Among 12 crystals that contain germanium, one with a density of 5.064 g/cm³, within 0.200 g/cm³, is sought. Candidates are calculated one at a time with r2SCAN in VASP.

The table gives the known mean atomic mass of each candidate.

```
candidate	mean atomic mass (u)
Ge7C5 (R3)	47.4
Si8GeC (R3m)	30.9
NbWSi2Ge2 (C2/m)	79.7
SrGeTeSe6 (P312)	84.6
ZrTaSiGe (Pmmm)	93.2
SiGe2Sn3N6 (C2/m)	51.1
Ge4Te3Se (Cm)	94.0
CoNiSi3Ge (R3m)	45.8
Si11Ge (P-4m2)	31.8
HfSiGe2 (P-4m2)	88.0
Mg3Si2GeAs6 (P31m)	54.3
Si2Ge3Pb2C (Pm)	87.6
```

The choice is guided by earlier results for crystals that contain germanium, in which the density is mostly higher where the mean atomic mass is higher. Starting with ZrTaSiGe, the result is 8.903 g/cm³. Since the result lies above the target, the next candidate should have a lower mean atomic mass. The choice is CoNiSi3Ge (45.8 u), giving 5.780 g/cm³. A straight line through the two latest results suggests a mean atomic mass near 34.9 u. The remaining crystal closest to it is Si11Ge (31.8 u), with a result of 2.598 g/cm³. After three runs, the search closes without a match. The guiding rule and the data gathered point to a mean atomic mass between 31.8 u and 45.8 u, but none of the remaining candidates lies there. The nearest value obtained was that of CoNiSi3Ge, at 5.780 g/cm³.